Finding the pressure at which AlB5N6 (Cm) reaches a target density

At what pressure is the density of AlB5N6 (Cm) equal to 3.546 g/cm³, within 0.008 g/cm³? We answer with PET-OMAD-S runs in UPET. We may compute the crystal at 0, 4, 8 and 16 GPa and at no other setting.

At 0 GPa, the first run gives 3.465 g/cm³. With the value too low and given that pressure raises the density, the search moves to 4 GPa. Result: 3.507 g/cm³. A straight line through the last two runs reaches the target at about 7.7 GPa. The nearest available setting is 8 GPa, which gives 3.549 g/cm³. This is within the tolerance, and the search stops here, after three runs.